At which pressure does the lattice parameter b of LaGa2Ni (Cmmm) reach 17.35 Å, within 0.02 Å? We answer this with PET-OMAD-S calculations in UPET. The calculations can be run at 0, 3, 6, 9 and 12 GPa and at no other settings.

The search begins at 12 GPa, with a result of 16.98 Å. Pressure usually shortens the lattice parameters. With the value so far too low, the search continues at 6 GPa, which yields 17.12 Å. Not far enough yet. Going further, to 0 GPa, gives 17.35 Å. With this result inside the tolerance, the search is complete.